Among 12 crystals that contain carbon, one is sought whose density lies within 0.3 g/cm³ of 7.9 g/cm³. The density is obtained candidate by candidate from PET-OMat-S calculations in UPET 0.3.1. The following table gives the known mean atomic mass of every candidate.

```json
[
  {"candidate": "TaNbMoC3", "structure": "Imm2", "mean atomic mass (u)": 67.6},
  {"candidate": "HfC", "structure": "zinc blende", "mean atomic mass (u)": 95.3},
  {"candidate": "SiGe3C", "structure": "Cm", "mean atomic mass (u)": 51.6},
  {"candidate": "NbWSi2C4", "structure": "P3m1", "mean atomic mass (u)": 47.6},
  {"candidate": "ZrHf3C4", "structure": "R-3m", "mean atomic mass (u)": 84.3},
  {"candidate": "HfNb5C5", "structure": "Cm", "mean atomic mass (u)": 63.9},
  {"candidate": "Zr2CN", "structure": "Fmmm", "mean atomic mass (u)": 52.1},
  {"candidate": "CrNiC2O6", "structure": "R-3", "mean atomic mass (u)": 23.1},
  {"candidate": "Hf3W3C5", "structure": "Cm", "mean atomic mass (u)": 104.3},
  {"candidate": "ZrV2CN2", "structure": "P3m1", "mean atomic mass (u)": 38.9},
  {"candidate": "Li2PdC2", "structure": "P-3m1", "mean atomic mass (u)": 28.9},
  {"candidate": "HfSi4C5", "structure": "P3m1", "mean atomic mass (u)": 35.1}
]
```

Within crystals that contain carbon, earlier work shows that a higher density is mostly found together with a higher mean atomic mass, and candidates are chosen accordingly. The first calculation, for TaNbMoC3, yields 10.2 g/cm³. The value lies above the target, so HfSi4C5, whose mean atomic mass of 35.1 u is lower, is calculated next, giving 5.0 g/cm³. Drawing a straight line through the two latest results gives a mean atomic mass of roughly 53.2 u. Zr2CN, with 52.1 u, is nearest among those remaining and returns 6.9 g/cm³. A straight line through the last two results puts the target at a mean atomic mass of about 61.0 u. Of the candidates left, HfNb5C5 comes nearest (63.9 u), and it gives 8.4 g/cm³. The mean atomic mass of the wanted crystal should lie between 52.1 u and 63.9 u, on the evidence of the results so far and the rule behind the search. No untried candidate is to be found there, so the search stopped after four runs. The nearest result was 8.4 g/cm³, for HfNb5C5.